Among 11 crystals of space group R3m, we look for one with a minimum direct gap of 1.180 eV, to within 0.100 eV. Candidates are calculated one after another with PBEsol in Quantum ESPRESSO. For each candidate, the mean atomic mass is already available:

```
candidate	mean atomic mass (u)
BaAlInO4	49
MgCd3Se3S	79
Al3GaAsP3	40
Al3InSb4	85
MgZn2S3	42
AlIn4AsP4	69
CaTiO3	27
Zn4Cd3Se3S4	69
LiNbO3	30
Pb7Se3S4	130
Al2Ga2As3P	56
```

Earlier results for crystals of space group R3m show that those with a higher mean atomic mass mostly have a smaller minimum direct gap. This guides the choice of the next candidate. The search begins with AlIn4AsP4, which gives 0.481 eV. The value is below the target. The next candidate, BaAlInO4, has a lower mean atomic mass of 49 u and yields 2.161 eV. A line through the last two points meets the target at a mean atomic mass of about 61 u. Al2Ga2As3P, with 56 u, lies closest and yields 1.137 eV. This is the crystal that was looked for. The search took three runs.